One at a time, candidates from 14 films that contain germanium are calculated with PBE in GPAW 26.7.0 until one shows an electron affinity of 5.25 eV, within 0.06 eV.

For each candidate the mean nearest-neighbour distance is already known from earlier work of this kind and appears in the table that follows.

\begin{tabular}{lrrr}
\hline
candidate & crystal structure & film & mean nearest-neighbour distance (Å) \\
\hline
ZnGeAs2(110) & I-42d & 6.1 Å & 2.441 \\
GeTe(11-20) & R3m & 6.3 Å & 2.690 \\
VGeO4(010) & Cmmm & 6.4 Å & 1.833 \\
ZrGeO4(001) & I4\_1/a & 8.0 Å & 1.858 \\
Si2GeSnC2(11-20) & P3m1 & 3.5 Å & 1.936 \\
Ge5Te3SeS(010) & Cm & 4.1 Å & 2.631 \\
GeSe2(110) & I-42d & 6.4 Å & 2.318 \\
Ge2Sn3O10(001) & – & 8 Å, Ge at the surface & 1.915 \\
Si2GeC(11-20) & P3m1 & 6.9 Å & 2.006 \\
ZnGeN2(11-20) & R3m & 6.4 Å & 1.865 \\
Ge5Se2O8(001) & – & 9 Å, Se at the surface & 1.835 \\
Ba6SiGeI4(010) & Fdd2 & 3.6 Å & 3.266 \\
TiPtGe(110) & half-Heusler & 10.6 Å & 2.542 \\
SnGeSiC(11-20) & P3m1 & 3.8 Å & 2.008 \\
\hline
\end{tabular}

Among films that contain germanium, a larger mean nearest-neighbour distance has mostly gone together with a smaller electron affinity in earlier results, and the choice of candidates follows this trend.

First, GeTe(11-20) is calculated. Its electron affinity comes out as 4.31 eV. This is too low, so a crystal with a smaller mean nearest-neighbour distance comes next: ZnGeAs2(110), with a mean nearest-neighbour distance of 2.441 Å. It gives 4.84 eV. By a linear estimate, a mean nearest-neighbour distance of about 2.248 Å should meet the target. Among the remaining crystals, GeSe2(110) lies nearest with 2.318 Å. Its result is 4.42 eV. The rule of thumb fails for GeSe2(110), whose result lies further from the target. Other things besides the mean nearest-neighbour distance matter, and the search continues. Since the value is too low, Si2GeSnC2(11-20) is chosen next for its smaller mean nearest-neighbour distance of 1.936 Å. It yields 4.07 eV. The value for Si2GeSnC2(11-20) departs from the target, which the rule of thumb did not predict. The mean nearest-neighbour distance is thus not all that counts, and the search proceeds. To raise the value, a crystal with a smaller mean nearest-neighbour distance is needed. VGeO4(010), with 1.833 Å, gives 5.23 eV. This crystal is therefore the one sought, and the search ends.